Search over 13 films with (110) faces. Target electron affinity: 3.144 eV within 0.100 eV. Each candidate is a separate PBE calculation in ABINIT.

Known band gaps from earlier calculations, listed by candidate:

```
candidate      crystal structure                    film  band gap (eV)
InN(110)             zinc blende                   5.4 Å            0.6
K4Na2Te3(110)                  –   8 Å, K at the surface            1.8
LiPN2(110)                 I-42d                   9.7 Å            2.9
LiH(110)               rock salt                   5.7 Å            3.3
ZrSiO4(110)                F-43m                   8.8 Å            0.9
AlB2P3(110)               Cmc2_1                   5.2 Å            0.9
BaSrO2(110)               P4/mmm                   8.2 Å            1.8
GaP(110)             zinc blende                   5.8 Å            0.5
LiSi2N3(110)                   –  9 Å, Li at the surface            3.6
Na2Te(110)                     –  8 Å, Na at the surface            1.8
SiSe2(110)                 I-42d                  10.6 Å            1.9
AlN(110)             zinc blende                   9.3 Å            2.6
MgO(110)               rock salt                  10.5 Å            2.1
```

For films with (110) faces, earlier results link band gap and electron affinity. A larger band gap mostly means a smaller electron affinity. The next candidate is chosen on that basis.

1. First: SiSe2(110). Result: 4.214 eV.
2. The result is above the target. AlN(110) has a larger band gap (2.6 eV) and is tried next. It gives 3.101 eV.

This is the crystal that was looked for. The search ends here.